Which of these 12 crystals of three elements has a band gap of 4.637 eV, give or take 0.200 eV? One candidate at a time, WC calculations in SIESTA answer that. From earlier calculations, the mean nearest-neighbour distance of each candidate is already known:

\begin{tabular}{lrr}
\hline
candidate & structure & mean nearest-neighbour distance (Å) \\
\hline
Ta3VS10 & Amm2 & 2.236 \\
Ca2Cl3F & Pmn2\_1 & 2.538 \\
Nb5C2N3 & P-6m2 & 2.227 \\
LaVO4 & I4\_1/amd & 1.843 \\
AlHO2 & Pmn2\_1 & 1.372 \\
NaCuAs & P6\_3/mmc & 2.609 \\
CsCaF3 & cubic perovskite & 2.419 \\
BaMoSe4 & I4\_1/a & 2.484 \\
GaInO3 & R3c & 1.993 \\
Lu2In3Sn3 & Pmm2 & 3.185 \\
RbClO3 & R3m & 1.832 \\
Cu2AuSn & Heusler & 2.721 \\
\hline
\end{tabular}

Among crystals of three elements, a larger mean nearest-neighbour distance mostly goes with a smaller band gap, at least in earlier results. That is a useful guide here.

1. I began with Cu2AuSn and got a band gap of 0.000 eV.
2. The value falls short, so the choice falls on RbClO3, which has a smaller mean nearest-neighbour distance of 1.832 Å. It gives 4.608 eV.

With that, the search is over, since this crystal meets the target within tolerance.